### Finding the biaxial strain in the (100) plane that gives SrCuO2 (P4/mmm) a chosen mean nearest-neighbour distance

Sought: the biaxial strain in the (100) plane at which SrCuO2 (P4/mmm) has a mean nearest-neighbour distance of 2.102 Å, within 0.003 Å. Calculations with MACE-MPA-0 in MACE. The available settings are limited to -3.6, -2.4, -1.2 and 0 %.

The first run, at 0 %, gives 2.140 Å. As stretching a crystal usually moves its atoms apart, a value that is too high points to -1.2 %. That run gives 2.124 Å. A straight line through the last two results points to about -2.9 %. The nearest setting, -2.4 %, gives 2.109 Å. Right direction, not far enough. Next -3.6 %: 2.093 Å. Between -3.6 % and -2.4 % the result passes 2.102 Å, but neither setting is close enough. Best available: -2.4 %, 2.109 Å. Estimated crossing by linear interpolation: about -2.9 %.